Task: find the strain along [010] under uniaxial stress that gave Pt8SeS7 (P1) a uniaxial stress of 1.031 GPa, to within 0.200 GPa. The calculations were done with r2SCAN in VASP 6.6.1. Runs could be carried out only at -1.6, -0.8, +0.8 and +1.6 %, so the search was restricted to these settings.

Starting at -1.6 %, we found -2.244 GPa. Given a value that was too low, and given that more stretching needs more tensile stress, the search moved to -0.8 %. The calculation returned -1.122 GPa.

The linear estimate from the last two runs was about +0.74 %. The closest setting available was +0.8 %, and it gave 1.108 GPa. This was within the tolerance of the target, and the search ended after three runs.